For BaTiO3 (cubic perovskite), the strain along [110] under uniaxial stress is varied until the calculated minimum direct gap equals 1.832 eV within 0.004 eV. All runs use PBEsol in GPAW. Calculations are available only at the following settings: 0, +0.5, +1 and +1.5 %.

An initial run is made at 0 % and gives 1.886 eV. The opening run was placed at the end of the range and returned a value above the target. This leaves candidate settings on one side only. The run at +1 % follows and yields 1.832 eV. This is within the tolerance of the target, and the search ends.